### Searching elemental crystals for a target net spin moment per atom

This search asks which of 9 elemental crystals has a net spin moment per atom of 2.3 μB to within 0.1 μB. Candidates are calculated one by one with PBEsol, using the unnamed plane-wave code. The table below lists the volume per atom of each candidate, taken from earlier calculations.

```
candidate      volume per atom (Å³)
Fe (bcc)                       10.8
Mn (bcc)                       10.4
Co (P6_3/mmc)                  10.4
Gd (hcp)                       31.3
Co (hcp)                       10.4
Co (bcc)                       10.6
Co (Fd-3m)                     11.0
Er (hcp)                       30.7
Ni (R-3m)                      10.4
```

Among elemental crystals, a larger volume per atom has in earlier results mostly gone with a larger net spin moment per atom, and we use this to pick the next candidate.

The search begins with Co (P6_3/mmc). Its calculated net spin moment per atom is 1.6 μB.

Too low, so we pick a larger volume per atom. For Co (Fd-3m), with 11.0 Å³, we get 1.7 μB.

Since the value is too low, we move to Er, which has a larger volume per atom (30.7 Å³). The result is 2.2 μB.

The search ends here, since this crystal is the one sought.